The search covers 15 crystals of three elements. Its aim is an effective hole mass of 0.45 mₑ, within 0.04 mₑ. Each step is one calculation with PBE+D3(BJ) in the unnamed plane-wave code.

The table below lists one value per candidate. That value is the minimum direct gap, taken from earlier calculations.

```
candidate	structure	minimum direct gap (eV)
W4Te3Se5	Pm	0.9
GaInSe2	C2/m	0.8
PtSnS4	P2/m	1.1
MgCdCl4	C2/m	4.1
Mo2TeS3	Pmn2_1	1.1
TiPbN2	P3m1	0.5
Al2SeS2	P-3m1	0.5
Sn2SeS3	P-3m1	1.2
HgPbI4	R-3m	1.6
MgSbSe3	R-3	1.1
AgSbCl4	P3m1	1.3
Sc2SeS2	P-3m1	1.6
HfPtS4	P2/m	0.9
Al3Ga5Se8	P3m1	1.2
GaInSe2	Cm	0.5
```

This search draws on earlier results for crystals of three elements. In those, the effective hole mass was mostly larger when the minimum direct gap was larger. The next candidate is chosen accordingly.

1. First, W4Te3Se5 is calculated. It gives 1.10 mₑ.
2. This is above the target. The next candidate should have a smaller minimum direct gap. The choice is TiPbN2 (0.5 eV), which gives 0.48 mₑ.

This crystal is the one that was looked for.